Target: a band gap of 1.225 eV ± 0.020 eV for YScIn2N4 (Fmmm). Setting varied: strain along [010] under uniaxial stress. Method: PBE in VASP. Runs are available only at -1.5, 0, +1.5 and +3 %.

The first run, at 0 %, gives 1.174 eV. The result is below the target. To learn the direction, a run at +3 % follows, which gives 1.009 eV. The last two results, joined by a straight line, point to about -0.9 %. We run the nearest available setting, -1.5 %, and obtain 1.255 eV. No setting meets the target. The neighbours -1.5 % and 0 % bracket 1.225 eV without either falling within the tolerance. -1.5 % comes closest, at 1.255 eV, and linear interpolation places the target near -0.9 %.